**Screening of crystals of space group P3m1 for a specified minimum direct gap**

To find which of 12 crystals of space group P3m1 reaches a minimum direct gap of 0.956 eV to within 0.100 eV, candidates were calculated in turn using LDA as implemented in FLEUR. All calculations start from geometries that had been relaxed with PBEsol. The following table lists the candidates with their previously known mean atomic masses.

\begin{tabular}{lr}
\hline
candidate & mean atomic mass (u) \\
\hline
YScO3 & 36 \\
Ga2InN3 & 49 \\
AlBPN & 21 \\
LuYO3 & 62 \\
Zn2TeS & 73 \\
ZnCdSeS & 72 \\
Cd4Pb2SeS5 & 92 \\
NaLi5As2 & 26 \\
B2AsP & 32 \\
MgZnCd2Te4 & 103 \\
Mg2HgTe2Se & 97 \\
Al3AsP2 & 36 \\
\hline
\end{tabular}

Among crystals of space group P3m1, a higher mean atomic mass has in earlier results mostly gone with a smaller minimum direct gap, which served as a guide in choosing the next candidate.

The first candidate is Mg2HgTe2Se, whose minimum direct gap comes out as 0.276 eV. This is too low, so a crystal with a lower mean atomic mass is taken next: Cd4Pb2SeS5, with a mean atomic mass of 92 u. It gives 0.997 eV. Its result meets the target of 0.956 eV within the tolerance, which identifies it as the crystal sought.